Question: at which biaxial strain in the (001) plane does the volume per atom of Ti5NiSi2B (Amm2) reach 13.625 Å³, within 0.020 Å³? Answered by calculations with PBEsol in Quantum ESPRESSO 7.5. Settings that can be run are limited to -1, 0, +1 and +2 %.

Run 1, at 0 %, gives 13.476 Å³.

Value too low at this point. Because stretching a crystal usually gives it more volume, the correction points toward +2 %. Run at +2 %: 13.797 Å³.

A linear estimate gives about +0.9 %. Run at +1 %, nearest possible: 13.635 Å³.

The target was 13.625 Å³, and this result is within tolerance. Done.

The table gives every run in order of execution.

| strain (%) | volume per atom (Å³) |
|---|---|
| 0 | 13.476 |
| 2 | 13.797 |
| 1 | 13.635 |